We calculate the ionisation energy of 11 films with (110) faces one by one with r2SCAN in VASP until one reaches 6.447 eV within 0.100 eV. Previous calculations already determine the mean nearest-neighbour distance for every candidate, which the table summarises.

```
candidate    crystal structure    film  mean nearest-neighbour distance (Å)
BiVO4(110)            I4_1/amd  10.3 Å                                1.806
InAs(110)          zinc blende  10.8 Å                                2.630
BeSe(110)          zinc blende   5.4 Å                                2.177
SiGeO4(110)             I4_1md   6.5 Å                                1.757
PaYO4(110)            I4_1/amd   3.8 Å                                2.151
HgSe(110)          zinc blende   6.5 Å                                2.627
YAsO4(110)            I4_1/amd  10.0 Å                                1.794
PbSe(110)            rock salt   8.8 Å                                2.858
PbO2(110)               rutile  14.1 Å                                2.140
ScN(110)           zinc blende   8.6 Å                                2.059
Ge3C2(110)                Imm2  11.4 Å                                2.023
```

Among films with (110) faces, a larger mean nearest-neighbour distance mostly goes with a lower ionisation energy, according to earlier results. The search uses this to pick the next candidate. For the first candidate, YAsO4(110), the calculation yields 7.940 eV. To bring the result down, we take a crystal with a larger mean nearest-neighbour distance, namely PbO2(110) at 2.140 Å. Its result is 7.782 eV. The result is too high. A larger mean nearest-neighbour distance points to InAs(110), with 2.630 Å, and the calculation gives 5.086 eV. To bring the result up, we take a crystal with a smaller mean nearest-neighbour distance, namely BeSe(110) at 2.177 Å. Its result is 6.401 eV. This crystal meets the target of 6.447 eV, and the search stops.